Finding the biaxial strain in the (10-10) plane that gives Al5GaN6 (P31m) a set minimum direct gap

The biaxial strain in the (10-10) plane is sought at which the minimum direct gap of Al5GaN6 (P31m) comes to 4.82 eV (tolerance 0.03 eV). Method: HSE06@PBE in GPAW 26.7.0. Structures: relaxed with PBEsol before these calculations. Runs can be made at 0, +1, +2 and +3 % only.

A first run at +1 % yields 5.03 eV. Too high, but which way to go is not yet known. At 0 %: 5.13 eV.

A linear estimate puts the target at about +3.1 %, so +3 % is next and gives 4.60 eV. A straight line through the last two runs reaches the target near +1.8 %. The nearest available setting, +2 %, gives 4.83 eV. This is within the tolerance of the target, so the search ends.